For FeF2 (rutile), we want the pressure that gives a volume per atom of 11.911 Å³ within 0.070 Å³. Calculations with PBE in VASP 6.6.1 settle this. We can run the calculations at 0, 5, 10 and 15 GPa, and at no other settings.

Starting at 0 GPa, we get 12.459 Å³. Our value is too high. It is known that pressure lowers the volume per atom. Following that, we try 5 GPa and obtain 11.895 Å³. The result lies within the tolerance, and the search is done after two runs. By interpolation, the setting for exactly 11.911 Å³ is about 4.86 GPa.